Selecting among crystals of four elements by effective electron mass

Among 13 crystals of four elements, we want the one whose effective electron mass lies within 0.040 mₑ of 0.300 mₑ. We calculate the effective electron mass for one candidate at a time with PBEsol, using Quantum ESPRESSO.

Previous calculations provide the band gap for every candidate:

```
candidate,structure,band gap (eV)
Ca2Zn2S3O,Pmm2,1.6
Mg3HgTe3Se,R3m,0.8
MgZnAl4Se8,F-43m,1.6
ZrSnSe2S2,C2,0.9
Li2ZrTeO6,R3,2.8
CsMgAgSe2,P-4m2,0.4
BaZrB2O6,R-3,4.3
Mg3Zn2CdTe6,Cm,1.3
CsNa2CuSe2,P4mm,0.4
YScAl4N6,Pm,1.2
Zn3CdSeS3,Pm,1.5
YGa4BN6,P3m1,1.6
Na4TeSeO6,P3,3.5
```

For crystals of four elements, previous results indicate that the effective electron mass mostly rises with the band gap: a larger band gap tends to mean a larger effective electron mass. The choice of candidate follows this trend. The first candidate is Mg3HgTe3Se, and its effective electron mass comes out at 0.095 mₑ. To bring the value up toward the target, we try a larger band gap. Mg3Zn2CdTe6, at 1.3 eV, gives 0.108 mₑ. Since the value is too low, the next choice is Ca2Zn2S3O, whose band gap of 1.6 eV is larger. It yields 0.270 mₑ. This crystal meets the target of 0.300 mₑ within the tolerance, so it is the one we were looking for, found after three runs.